We wanted to find the share of Se replaced by S at which LiIn2BiSe2 (I-4m2) had a lattice parameter a of 4.3714 Å, give or take 0.0050 Å. For that we ran HSE06 in the unnamed code. Only the settings 0, 25, 50, 75 and 100 % are admissible for the calculations.

At 50 %, the starting point, the calculation gave 4.3925 Å. Since the result was too high and one run said nothing about the direction, the next run went at 75 %. It came out at 4.3687 Å. That was within the tolerance, so we stopped there.